Picking a crystal by mean nearest-neighbour distance among crystals of space group P4/nmm

I wanted one of 11 crystals of space group P4/nmm with a mean nearest-neighbour distance of 2.5449 Å, within 0.0400 Å. The candidates were calculated one by one with PBE in VASP 6.6.1. The mean atomic mass is already known for every candidate:

| candidate | mean atomic mass (u) |
|---|---|
| SrAgSeCl | 77 |
| TaVO5 | 45 |
| LaSbTe | 129 |
| Fe2As | 62 |
| LiScCoH5 | 14 |
| Mg2TeSe | 64 |
| CaMnSi | 41 |
| AlCu | 45 |
| CrWO6 | 41 |
| AgRh | 105 |
| LaNi2As2 | 81 |

Among crystals of space group P4/nmm, the earlier data show mean atomic mass and mean nearest-neighbour distance mostly rising together: a higher mean atomic mass usually means a larger mean nearest-neighbour distance. The choice of candidates follows that.

The first calculation is for AgRh. It gives 2.7051 Å. Since the result is above the target, I picked a crystal with a lower mean atomic mass, LaNi2As2 with 81 u, and got 2.5726 Å. This crystal fits 2.5449 Å, which means the search is over after two runs.